**Search over biaxial strain in the (010) plane for a chosen density of Si2GeO6 (C222)**

For Si2GeO6 (C222), the biaxial strain in the (010) plane is varied until the density reaches 2.788 g/cm³ within 0.004 g/cm³. All runs use r2SCAN in GPAW. The workflow accepts -2, -1, 0, +1 and +2 % as settings and no others.

The search starts at +1 %, where the result is 2.806 g/cm³.

The result is too high, and because stretching a crystal usually lowers its density, the search moves to +2 %. This run gives 2.788 g/cm³.

The result matches the target 2.788 g/cm³ within the tolerance, so no further runs are needed.